For ZnBeO2 (I-42d), the thickness of a film with (110) faces is varied until the ionisation energy comes to 6.682 eV within 0.006 eV. Runs use SIESTA with LDA. Before these calculations, each structure was relaxed with PBE. Runs are possible only at 4.6, 6.1, 7.6 and 9.1 Å.

At 4.6 Å, the first calculation gives 6.610 eV. Result of the first run, at the edge of the range: too low. The search therefore moves to the only side left and runs 7.6 Å, obtaining 6.682 eV. This meets the target 6.682 eV within the tolerance. The search ends here, after two runs.